### Search over share of Hf replaced by Zr for a chosen density of Hf3Si3N8 (R3)

PBEsol calculations in the unnamed code are used to find the share of Hf replaced by Zr at which Hf3Si3N8 (R3) has a density of 7.00 g/cm³, to within 0.20 g/cm³. Runs are limited to 0, 33.3, 66.7 and 100 %.

At 66.7 % the calculation gives 5.70 g/cm³. Too low. One run does not show which way to go, so a second run is made at 100 %: 4.79 g/cm³.

The last two points put the target near 19 % on a straight line. Run at 33.3 %, the nearest available, gives 6.61 g/cm³. The last step moved toward the target but fell short, so 0 % is next. It gives 7.53 g/cm³. Neither 0 % nor 33.3 % gives a result within the tolerance, although the target of 7.00 g/cm³ lies between them and no setting lies between the two. The nearer result comes from 33.3 %: 6.61 g/cm³. Interpolating linearly gives roughly 19 % for the setting that would hit the target.

All runs described above are listed below in the order in which they were made.

| share replaced (%) | density (g/cm³) |
|---|---|
| 66.7 | 5.70 |
| 100 | 4.79 |
| 33.3 | 6.61 |
| 0 | 7.53 |